Finding the biaxial strain in the (001) plane that gives Sc2Te3 (C2/c) a set density

VASP 6.6.1 calculations with PBEsol guide the search. The target is a density of 5.959 g/cm³ for Sc2Te3 (C2/c), within 0.010 g/cm³. We vary the biaxial strain in the (001) plane. Our data set gives results at 0, +1, +2 and +3 % only.

The search starts at +2 %, with a result of 6.046 g/cm³. Here stretching a crystal usually lowers its density. Our result is too high, so +3 % is the sensible next step. It yields 5.965 g/cm³. This lies within the tolerance of the target, so the search ends.